### Selecting from crystals of three elements by their effective electron masses

This section searches 11 crystals of three elements for one with an effective electron mass of 0.410 mₑ, to within 0.020 mₑ. Candidates are calculated one at a time with PBE in CP2K.

Earlier calculations provide the band gap of each candidate, and the table below summarises them.

| candidate | structure | band gap (eV) |
|---|---|---|
| Al2InSb3 | P3m1 | 0.4 |
| NbAlO4 | P2_1 | 3.3 |
| Au2PbS3 | Cc | 0.4 |
| InBN2 | P-4m2 | 0.7 |
| LaScO3 | P-6m2 | 1.3 |
| KTlBr2 | P-3m1 | 3.2 |
| MgP2O6 | P4_2/mnm | 2.0 |
| Zr3HfO8 | C222 | 4.0 |
| PbGeO3 | R32 | 0.9 |
| Ba2SI2 | Ibam | 2.8 |
| ScAl2N3 | I-4m2 | 2.4 |

Earlier results for crystals of three elements indicate that a larger band gap mostly goes together with a larger effective electron mass. The choice of candidates was based on this. As a starting point, Ba2SI2 is calculated, giving an effective electron mass of 0.341 mₑ. With the result too low, KTlBr2 is chosen next for its larger band gap of 3.2 eV. It gives 0.407 mₑ. Since this lies within the tolerance, the crystal in question is the one sought, and the search stops after two runs.